The task is to find the biaxial strain in the (100) plane at which AlGa2InO6 (Cm) has a band gap of 2.06 eV. A result within 0.01 eV counts. We use PBE in Quantum ESPRESSO 7.5. We can only run the calculation at a fixed set of settings. These are 0, +0.5, +1 and +1.5 %.

Run one, at +0.5 %, gives 2.10 eV. That is too high. One run does not tell us which way to go. So we make a second run, at 0 %. It gives 2.14 eV.

Draw a straight line through the last two runs. It reaches the target at about +1.00 %. The nearest available setting is +1 %. It gives 2.06 eV. This is close enough to the target of 2.06 eV. We stop here.